The question is which of 8 crystals of space group R3 that contain iodine has a density of 5.50 g/cm³, within 0.02 g/cm³. I calculated the density for one candidate at a time, with PET-OMat-S+D3(BJ) in UPET. This table lists the known mean atomic mass of every candidate.

| candidate | mean atomic mass (u) |
|---|---|
| BiSb3I12 | 131.1 |
| Bi3SbI12 | 142.0 |
| ZrZnI6 | 114.8 |
| BiSbI6 | 136.5 |
| LaAsI6 | 121.9 |
| TiPbI6 | 127.1 |
| SnPbI6 | 135.9 |
| YSbI6 | 121.5 |

The choice was guided by earlier results for crystals of space group R3 that contain iodine. In those, a higher mean atomic mass mostly came with a higher density.

The first candidate is Bi3SbI12. Its density comes out as 5.66 g/cm³.

Too high, so I picked BiSbI6, whose mean atomic mass is lower at 136.5 u. Its result is 5.50 g/cm³.

That settles it, after two runs in total.